The task is to find the strain along [001] under uniaxial stress at which the band gap of AlGa3P4 (Pmm2) reaches 1.449 eV, within 0.010 eV. PBE calculations in ABINIT provide the answer. The setup permits calculations at -3, -2, -1 and 0 % and at no other settings.

The search begins at -3 %, which gives 1.333 eV.

The first run takes the outermost setting and undershoots the target. With settings available on one side only, -2 % comes next and produces 1.447 eV.

That meets the target of 1.449 eV within the tolerance, and the search stops.